The surface energy of films with (10-10) faces: a targeted screening

The task is to find, among 12 films with (10-10) faces, a crystal with a surface energy of 1.16 J/m² to within 0.08 J/m². Each candidate is calculated in turn with PBE in Quantum ESPRESSO 7.5. The candidates and their mean nearest-neighbour distances, known from earlier calculations, are listed below.

```
candidate        crystal structure    film  mean nearest-neighbour distance (Å)
AlCo(10-10)                   R-3m   6.3 Å                                 2.43
Pd6SiGe2(10-10)              P-62m  17.4 Å                                 2.51
Ti2CN(10-10)                  R-3m   3.5 Å                                 1.99
ZrHf2C3(10-10)               P-3m1   5.7 Å                                 2.14
ScGaN2(10-10)                 R-3m   4.5 Å                                 1.94
Hf2S(10-10)               P6_3/mmc   5.9 Å                                 2.54
MgS(10-10)                  P6_3mc   3.5 Å                                 2.29
BN(10-10)                 wurtzite  19.9 Å                                 1.54
Ta2NbN3(10-10)               P-62m   4.4 Å                                 2.11
ZnCo(10-10)                 P6/mmm  15.5 Å                                 2.45
TaNb2N3(10-10)               P-62m   4.5 Å                                 2.03
YAuSn(10-10)                P6_3mc   4.1 Å                                 2.84
```

The choice of candidates was guided by earlier results for films with (10-10) faces, in which a larger mean nearest-neighbour distance mostly came with a lower surface energy. The first calculation, for AlCo(10-10), yields 1.50 J/m². With the result too high, the search moves to Hf2S(10-10), whose mean nearest-neighbour distance of 2.54 Å is larger, and obtains 2.01 J/m². The result for Hf2S(10-10) moved away from the target, against the rule of thumb, so the mean nearest-neighbour distance is not all that counts. The search continues. To bring the result down, we choose a crystal with a larger mean nearest-neighbour distance, YAuSn(10-10) at 2.84 Å, which gives 1.11 J/m². That places it within the tolerance, and the search concludes after three runs.